# Matching a required electron affinity of HfS2 (single layer) through the biaxial strain in its plane

For HfS2 (single layer), the biaxial strain in its plane was varied to bring the electron affinity to 5.08 eV, within 0.01 eV. Each run was a PBEsol calculation in ABINIT. Calculations could be done only for the settings 0, +0.75, +1.5 and +2.25 %, and no values between or beyond these were available.

At +0.75 %, the first calculation gave 5.15 eV.

The value was above the target. Since one run could not show the direction, a second run was made at +2.25 %, which gave 5.08 eV.

This result was close enough to the target of 5.08 eV, and the search was stopped after two runs.